One candidate at a time, calculations with PW91 in FLEUR determine the minimum direct gap until one of 13 crystals that contain aluminium gives 1.760 eV within 0.100 eV. Before these calculations, a relaxation with PBEsol fixed the crystal structures.

Below, the table shows the mean atomic mass of each candidate, available beforehand.

```
candidate	mean atomic mass (u)
Al2SbAs (P3m1)	63
YAlO3 (cubic perovskite)	33
AlGaSbP (Pmm2)	62
GaAlSb2 (P3m1)	85
GaAlN2 (P3m1)	31
YAlO3 (I4/mcm)	33
LaYAl2O6 (Fm-3m)	38
Al4SbAs2P (Pmm2)	51
HfAl2PbO6 (P4/mmm)	54
LuYAl2O6 (Fm-3m)	41
LuAlN2 (P4/mmm)	57
Ba2TaAlO6 (Fm-3m)	58
AlBiO3 (R3c)	57
```

For crystals that contain aluminium, earlier results link a higher mean atomic mass to a smaller minimum direct gap in most cases. The choice of the next candidate follows this trend.

A calculation for Al2SbAs, the first candidate, gives a minimum direct gap of 0.366 eV.

The result falls short of the target. The search moves to a lower mean atomic mass and takes Al4SbAs2P (51 u), which gives 0.965 eV.

That is too low, so the next candidate has a lower mean atomic mass: LuYAl2O6, with a mean atomic mass of 41 u. It gives 3.018 eV.

After three runs, the search stops with no crystal found. The results and the guiding rule give the wanted crystal a mean atomic mass between 41 u and 51 u, yet none of the untried candidates lies there. Al4SbAs2P comes closest, with 0.965 eV.